## Which biaxial strain in the (001) plane gives Y2O3 (Ia-3) the wanted minimum direct gap

The task is to find the biaxial strain in the (001) plane at which Y2O3 (Ia-3) has a minimum direct gap of 4.49 eV, to within 0.01 eV. The calculations use r2SCAN in VASP 6.6.1. The calculations can be set up for the following settings and no others: -1.2, 0, +1.2 and +2.4 %.

The first run, at 0 %, gives 4.70 eV.

The result exceeds the target. A second run at -1.2 % is needed to see the trend, and it yields 4.71 eV.

That step went in the wrong direction. A run at +1.2 %, on the opposite side, yields 4.60 eV.

The last step went the right way but not far enough. The next run, at +2.4 %, gives 4.49 eV.

The value is close enough to the target, so the search ends after four runs.